At which biaxial strain in the (010) plane does the maximum zone-centre phonon frequency without LO shift of Zr3HfO8 (Pmm2) come to 688.21 cm⁻¹, within 0.40 cm⁻¹? This is determined below with PET-OMat-S in UPET. The settings considered here are restricted to 0, +1, +2 and +3 %.

Starting at 0 %, the calculation gives 685.38 cm⁻¹. The first calculation used the setting at one end of the range and gave a value below the target. The search was accordingly restricted to the remaining side, where +1 % yielded 688.10 cm⁻¹. With this value, the target of 688.21 cm⁻¹ is met within the tolerance, so the search was ended after two runs.